Sought: a crystal among 9 films with (111) faces whose electron affinity is 0.49 eV, within 0.10 eV. The electron affinity is obtained with r2SCAN in VASP 6.6.1, for one candidate at a time. The geometries were taken from an earlier relaxation with PBEsol. Listed below, for each candidate, is the band gap as obtained in earlier calculations.

```
candidate      crystal structure                             film  band gap (eV)
Si3H(111)                      –  9 Å, H-capped, H at the surface          1.339
Si(111)                  diamond                 15.7 Å, H-capped          1.098
Sr3H2F4(111)                   –           10 Å, H at the surface          4.962
Cs2GeCl6(111)              Fm-3m                           17.7 Å          2.700
CaBrCl(111)                    –           8 Å, Br at the surface          5.514
Na2O(111)           antifluorite                           19.2 Å          2.097
Cu2O(111)                  Pn-3m                            9.8 Å          0.744
C(111)                   diamond                 16.4 Å, H-capped          3.056
Si3F(111)                      –  9 Å, H-capped, F at the surface          1.107
```

The choice was guided by earlier results for films with (111) faces, in which the electron affinity is mostly smaller where the band gap is larger.

The first candidate is Si(111), and its electron affinity comes out as 3.80 eV. A crystal with a larger band gap is required, as the last value is too high. C(111), whose band gap is 3.056 eV, yields 0.45 eV. The target of 0.49 eV is matched within the tolerance by this crystal, and the search was closed after two runs.